The task here is to find the biaxial strain in the (111) plane at which SrSnO3 (cubic perovskite) has a density of 6.41 g/cm³, allowing 0.02 g/cm³ either way. The calculations use SG4 in VASP. I can only run the calculation at the following settings: -1.5, 0, +1.5 and +3 %.

The first run, at 0 %, gives 6.29 g/cm³. My result is too low at this point. Since stretching a crystal usually lowers its density, the next setting should be −1.5 %. It gives 6.41 g/cm³. This is within the tolerance, so the search ends here.